### Finding the pressure at which SnPbTeS (P4/mmm) reaches a target volume per atom

This search varies the pressure for SnPbTeS (P4/mmm) until its volume per atom comes within 0.09 Å³ of 29.35 Å³. Each run uses PW91 in Quantum ESPRESSO 7.5. Runs are possible only at 0, 1, 2 and 3 GPa.

Starting at 0 GPa, the calculation returns 30.62 Å³. The value so far is too high. Since pressure lowers the volume per atom, the next run uses 1 GPa. It gives 29.98 Å³. A straight line through the last two results puts the target at roughly 2.0 GPa. At 2 GPa, the nearest setting available, the value is 29.40 Å³. The value falls within the tolerance. No further run is needed.